## Solution: a crystal among crystals that contain sulfur with a set band gap

We search 9 crystals that contain sulfur for a band gap of 2.97 eV, allowing 0.10 eV. The candidates are calculated one after another with LDA, using FLEUR MaX-R8.1. The structures used here come from an earlier relaxation with PBEsol. Below, each candidate is listed with its mean atomic mass, which is known beforehand.

```
candidate          mean atomic mass (u)
Zn3SnSe2S2 (Cmm2)                 67.11
Cd4Se3S (Pm-3m)                   89.83
Ga2Cu2SeS3 (C2)                   55.21
MgHgS2 (P3m1)                     72.25
Li6HS2Br (C2)                     18.67
LiScTeS (Pmm2)                    52.89
LiScS2 (R-3m)                     29.00
Hg2TeS (R-3m)                    140.21
LiLaSO (P4/nmm)                   48.48
```

Among crystals that contain sulfur, a higher mean atomic mass mostly goes with a smaller band gap, according to earlier results. We use this to choose the next candidate. Our first choice is LiScTeS, and its band gap is 0.00 eV. The result is below the target. We therefore turn to a crystal with a lower mean atomic mass, namely Li6HS2Br (18.67 u), and obtain 2.95 eV. The search is therefore complete after two runs, and this crystal is the answer.